Using the unnamed code with PBEsol, we search for the share of Sc replaced by In at which ScN (rock salt) reaches a shear modulus of 167.7 GPa, within 3.0 GPa. Calculations are available only at the following settings: 0, 25, 50, 75 and 100 %.

The first run, at 25 %, gives 140.1 GPa.
Too low, then. One result alone does not show the direction, so the next run is at 75 %. The result is 108.6 GPa.
The last step went the wrong way, so the next run is at 0 %, on the other side. It gives 167.1 GPa.
With this, the target of 167.7 GPa is met within the tolerance, and the search is complete.